Finding the strain along [100] under uniaxial stress that gives Al2SbP (P-4m2) a chosen uniaxial stress

At which strain along [100] under uniaxial stress does the uniaxial stress of Al2SbP (P-4m2) come to −1.363 GPa? The tolerance is 0.200 GPa. To answer this, I ran PBEsol calculations in GPAW. Results can be computed for -2, -1, +1 and +2 %, but not for any other setting.

The first calculation is at +2 %. The result is 1.862 GPa. So far the result is too high. Since more stretching needs more tensile stress, the next setting should be −1 %. The run with −1 % gives −0.997 GPa. The last step was in the right direction. More of the same change is needed. The run at −2 % gives −2.040 GPa. Between −2 % and −1 % there is no further setting. The target of −1.363 GPa lies between their two results. Still, both are outside the tolerance. Of the two, −1 % comes closest with −0.997 GPa. A linear estimate gives about −1.4 % for the target.